The question was which of 8 crystals of space group Pm that contain nitrogen had a volume per atom of 12.2 Å³, within 0.3 Å³. The volume per atom was calculated with PBEsol+D3 in SIESTA 5.4.2, one candidate at a time. The mean atomic mass of each candidate was already known and is listed in the following table.

| candidate | mean atomic mass (u) |
|---|---|
| Ge3Sn3N8 | 49.01 |
| Si2Ge3SnN8 | 36.06 |
| Si4GeSnN8 | 29.70 |
| SnH5CI2BrN2 | 41.46 |
| In4As2PN | 81.76 |
| SnH5CIBr2N2 | 37.54 |
| SiGe3Sn2N8 | 42.53 |
| Si3Ge3N8 | 29.59 |

Among crystals of space group Pm that contain nitrogen, a higher mean atomic mass had mostly gone with a larger volume per atom in earlier results. The choice of candidates followed this trend. For SiGe3Sn2N8, the first candidate, the volume per atom was 13.4 Å³. As the value was above the target, SnH5CIBr2N2 was calculated next, having a lower mean atomic mass, 37.54 u. It gave 17.6 Å³. With SnH5CIBr2N2, the search moved away from the target, contrary to the rule of thumb. The mean atomic mass clearly did not account for everything, and the search continued. Since the result was too high, the search moved to Si4GeSnN8, a crystal with a lower mean atomic mass of 29.70 u. Its value was 11.7 Å³. Since the result was too low, the search moved to Si2Ge3SnN8, a crystal with a higher mean atomic mass of 36.06 u. Its value was 12.2 Å³. This crystal matched the target, and the search was complete after four runs.